**Search over thickness of a film with (110) faces for a chosen electron affinity of ZnBeO2 (I-42d)**

We want the thickness of a film with (110) faces at which ZnBeO2 (I-42d) has an electron affinity of 3.630 eV, to within 0.010 eV. To find it we run PBEsol in GPAW 26.7.0 at several settings. The crystal structures were relaxed beforehand with PBE, not with the method used for these values. Only 4.6, 6.1, 7.6 and 9.1 Å are available as settings for a run.

At 9.1 Å the result is 3.819 eV. With the first run at an end of the range and its value too high, there is just one side left to search. Next in line is 6.1 Å, giving 3.736 eV.

Going further in the same direction, we run at 4.6 Å and obtain 3.623 eV. That meets the target of 3.630 eV within the tolerance, so no further runs are needed.